Which of 11 crystals of space group P3m1 has an elastic constant C12 of 56.20 GPa, within 3.00 GPa? We calculate the elastic constant C12 one candidate at a time with PET-OMAD-S+D3(BJ) in UPET.

We already have the volume per atom for all candidates from earlier calculations. Here they are:

| candidate | volume per atom (Å³) |
|---|---|
| Al3GaTe2SeS | 25.073 |
| Zn2Cd4Se3S3 | 23.719 |
| Zn2BrN | 16.779 |
| Mg2ZnCdSe4 | 24.831 |
| Mg2ZnCdTe4 | 30.946 |
| Al5InP6 | 20.692 |
| Mg2ZnCdS4 | 21.571 |
| Sc2Al3GaN6 | 9.226 |
| Al2AsP | 21.065 |
| Zn4SeS3 | 19.400 |
| Sc2AlGaN4 | 12.241 |

In earlier results for crystals of space group P3m1, the ones whose volume per atom is larger mostly have an elastic constant C12 that is lower, so the volume per atom is a useful guide here. The search begins with Sc2AlGaN4. Its elastic constant C12 is 123.24 GPa. The value lies above the target, and Al3GaTe2SeS, whose volume per atom of 25.073 Å³ is larger, is tried next. The result is 24.46 GPa. The linear estimate from the last two results is a volume per atom of about 20.950 Å³. We take Al2AsP, at 21.065 Å³ the nearest one left, and get 66.22 GPa. A straight line through the last two results puts the target at a volume per atom of about 22.027 Å³. Of the candidates left, Mg2ZnCdS4 comes nearest (21.571 Å³), and it gives 54.39 GPa. That fits the target of 56.20 GPa, so this crystal is the answer.